Among 13 crystals that contain tellurium, a crystal with a mean nearest-neighbour distance of 3.154 Å, within 0.020 Å, is sought. Each mean nearest-neighbour distance comes from a PBEsol+SOC calculation in VASP, done one candidate after another.

For every candidate, the mean atomic mass is known in advance:

```
candidate,structure,mean atomic mass (u)
SnPbTe2,R-3m,145
Mg4As2Te,P-6m2,54
CdTe,rock salt,120
HgZnTe2,P-4m2,130
CdHgTeSe,Pmm2,130
LaTe,rock salt,133
ZnCdTe2,P-4m2,108
MgZnTe2,P-4m2,86
GaTe,rock salt,99
PbTe,rock salt,167
ZnTe,rock salt,96
InTe,rock salt,121
ZnPbTe2,P-4m2,132
```

In earlier results for crystals that contain tellurium, crystals with a higher mean atomic mass mostly show a larger mean nearest-neighbour distance, and the candidates are chosen accordingly. The first candidate is Mg4As2Te, with a mean nearest-neighbour distance of 2.585 Å. HgZnTe2 follows, as its mean atomic mass of 130 u is higher and the last result was too low. The result is 2.687 Å. Since the result is too low, PbTe is chosen for its higher mean atomic mass (167 u). It gives 3.217 Å. Since the result is too high, SnPbTe2 is chosen for its lower mean atomic mass (145 u). It gives 3.162 Å. That value lies within the tolerance, and the search among crystals ends here after four runs.